We ask at which biaxial strain in the (0001) plane the mean nearest-neighbour distance of La2O3 (P-3m1) reaches 2.395 Å, within 0.004 Å. We answer this with r2SCAN calculations in the unnamed code. Calculations are available only at -3, -1.5, 0, +1.5 and +3 %.

Our first run uses 0 % and returns 2.438 Å. The result to date is too high. The next step follows from the fact that stretching a crystal usually moves its atoms apart. Setting -3 % gives 2.394 Å.

The search is complete after two runs, as this result lies within the tolerance. The exact value 2.395 Å corresponds to roughly -2.93 %, by interpolation between the runs.